For SrLuCuS3 (Cmcm), the question is which biaxial strain in the (001) plane brings the mean nearest-neighbour distance to 2.5137 Å, within 0.0020 Å. Runs with r2SCAN in VASP settle it. We are restricted to the settings -1.5, 0, +1.5 and +3 %, since these are the only ones for which calculations can be run.

We begin at 0 % and obtain 2.4931 Å. The value so far is too low. Since stretching a crystal usually moves its atoms apart, the next setting lies on the side that corrects this, and it is +3 %. It gives 2.5132 Å. This lies within the tolerance of the target, so the search ends after two runs.